**A target Young's modulus in crystals that contain nitrogen**

Take 12 crystals that contain nitrogen. We're looking for a Young's modulus of 859 GPa, to within 20 GPa. We compute one candidate at a time, with rev-vdW-DF2 in VASP.

The table below shows the volume per atom for each candidate. We have these from earlier calculations.

```
candidate         volume per atom (Å³)
ScN (rock salt)                   11.3
Au2C2SN2O (Pm)                    17.8
BN (zinc blende)                   5.9
Al5BN6 (P-62m)                    11.8
BN (P6_3/mmc)                      8.9
InBAsN (Amm2)                     19.8
B4PN3 (P-6m2)                     10.7
TiN (rock salt)                    9.5
B3SbN2 (P31m)                     13.8
InN (wurtzite)                    15.8
AgCNO (P2_1/m)                    14.9
GaBAsN (Amm2)                     16.7
```

In crystals that contain nitrogen, earlier results link the two the other way round. A larger volume per atom mostly means a lower Young's modulus. We let that steer the choice.

For ScN, the Young's modulus is 390 GPa. That's our starting point.

The value is too low, so we move to a smaller volume per atom. We take BN (P6_3/mmc) (8.9 Å³) and get 228 GPa.

With BN (P6_3/mmc) we drifted away from the target. So there's more to it than the volume per atom. Let's continue. As the value is too low, the search moved to a smaller volume per atom, taking BN (zinc blende) (5.9 Å³). The outcome was 864 GPa.

That is close enough to 859 GPa. We are done after three runs.